Aim: find which of 11 crystals of space group P4/mmm reaches a Young's modulus of 169.82 GPa, give or take 6.00 GPa. Method PET-OMat-S, program UPET 0.3.1, one crystal at a time.

From earlier calculations I already have the mean nearest-neighbour distance of each candidate:

\begin{tabular}{lr}
\hline
candidate & mean nearest-neighbour distance (Å) \\
\hline
Cr2CoPd & 2.5094 \\
Fe2Co5Ni & 2.4786 \\
ZrCoSi2 & 2.7152 \\
TaAlCu2 & 2.5941 \\
AlInPt5 & 2.6162 \\
InCo6BiN2 & 2.1069 \\
ScAlAs2 & 2.7011 \\
NbMo2 & 2.7676 \\
AcLa & 3.8541 \\
Sn2Pb2TeSe2S & 3.0083 \\
CsLaSn2S6 & 2.7314 \\
\hline
\end{tabular}

I go by a trend from earlier results for crystals of space group P4/mmm: the ones with a larger mean nearest-neighbour distance mostly have a lower Young's modulus.

For AlInPt5, the first candidate, the Young's modulus is 140.04 GPa.

Too low, so next a crystal with a smaller mean nearest-neighbour distance: Fe2Co5Ni, at 2.4786 Å. It gives 158.92 GPa.

That is below the target. I move to a smaller mean nearest-neighbour distance and take InCo6BiN2 (2.1069 Å), which gives 169.83 GPa.

This crystal meets the target of 169.82 GPa, and the search is over.